## Target in-plane stress of ZnCd3Te4 (Cm) and the corresponding biaxial strain in the (001) plane

The task is to find the biaxial strain in the (001) plane at which the in-plane stress of ZnCd3Te4 (Cm) reaches 0.8 GPa, to within 0.2 GPa. Calculations with bond-order in LAMMPS 22 Jul 2025 are used to answer it. Runs are limited to -3, -1.5, +1.5 and +3 %, and no intermediate settings are available.

We began at -3 %, which gives -2.0 GPa. Because more stretching needs more tensile stress, a value that is too low points towards +1.5 %. That setting is run next and yields 0.9 GPa. The result is within tolerance of the target of 0.8 GPa, and the search closes here.